The task is to find which of 11 crystals of three elements has a transverse speed of sound of 3.876 km/s, within 0.100 km/s. The transverse speed of sound is calculated for one candidate at a time, with PBEsol in VASP. The table shows the volume per atom for each candidate. These values were obtained in earlier calculations.

| candidate | structure | volume per atom (Å³) |
|---|---|---|
| Co2WMo | Cmmm | 12.605 |
| Sc3AlN4 | I4/mmm | 10.582 |
| LuTaO4 | Pc | 12.042 |
| CoAuSn4 | P4/mmm | 21.813 |
| Zr3SnO8 | R-3 | 11.489 |
| YPtP | half-Heusler | 20.096 |
| GaBAs2 | P-4m2 | 17.833 |
| CoAg2Sn2 | P-6m2 | 18.312 |
| ZrHfC2 | P4/mmm | 12.472 |
| TaWN | P4/nmm | 12.287 |
| Fe3NiN | Pm-3m | 10.229 |

Within crystals of three elements, the transverse speed of sound is mostly lower where the volume per atom is larger. This rule from earlier results directs the search.

A first calculation for YPtP yields a transverse speed of sound of 1.566 km/s. The result is too low. So the search turns to a smaller volume per atom. The choice is Co2WMo, at 12.605 Å³. Its result is 3.201 km/s. The target is higher than this. A smaller volume per atom is needed. Sc3AlN4, with 10.582 Å³, yields 6.215 km/s. By a straight line through the last two points, the target lies near a volume per atom of 12.152 Å³. Of the candidates left, LuTaO4 is closest, with 12.042 Å³. It yields 2.691 km/s. The last two results define a straight line. It reaches the target at a volume per atom of about 11.551 Å³. Zr3SnO8 is nearest among those left, at 11.489 Å³, and it gives 3.880 km/s. Zr3SnO8 meets the target with 3.880 km/s. The search took five runs.